We look for the biaxial strain in the (0001) plane at which the strain normal to the plane of WMoSe4 (P-6m2) reaches -0.33 %, within 0.06 %, and answer this with PBE+D3(BJ) calculations in VASP. We restrict the search to -1.6, -0.8, +0.8 and +1.6 %, since the setup allows runs at these settings only.

We begin with a run at +1.6 %, which gives -0.61 %. The result so far is too low. Since a crystal that is stretched in a plane usually gets thinner across it, the search moves to +0.8 %, which gives -0.31 %.

This falls within the tolerance, which completes the search in two runs. By interpolation, the setting for exactly -0.33 % is about +0.853 %.